To find the strain along [100] under uniaxial stress giving SiO2 (rutile) a band gap of 5.236 eV (tolerance 0.009 eV), a series of PBEsol calculations was carried out in VASP 6.6.1. Results can only be obtained for -3, -1.5, 0, +1.5 and +3 %.

The search begins at +1.5 %, which gives 5.254 eV.

The value is above the target. One run alone does not indicate the direction, so a second is made at +3 %, giving 5.209 eV.

The search stops here with no setting inside the tolerance. Between the neighbouring settings +1.5 % and +3 % the result passes 5.236 eV, and a straight line through the two results reaches it at roughly +2.1 %. The closest actual result is that of +1.5 %, 5.254 eV.